**Strain along [0001] under uniaxial stress as a control parameter for the mean nearest-neighbour distance of AlSb (wurtzite)**

For AlSb (wurtzite), the strain along [0001] under uniaxial stress required to bring the mean nearest-neighbour distance to 2.6328 Å, within 0.0009 Å, was established by a series of revPBE+D3(BJ) calculations with CP2K 2026.2. No runs are possible at settings other than -2.25, -1.5, -0.75 and 0 %.

The first calculation, performed at 0 %, yielded 2.6421 Å. The value obtained so far was too high. Since stretching a crystal usually moves its atoms apart, the search moved to -1.5 %, which gave 2.6324 Å. The target of 2.6328 Å is thus met within the tolerance, and the search was concluded after two runs.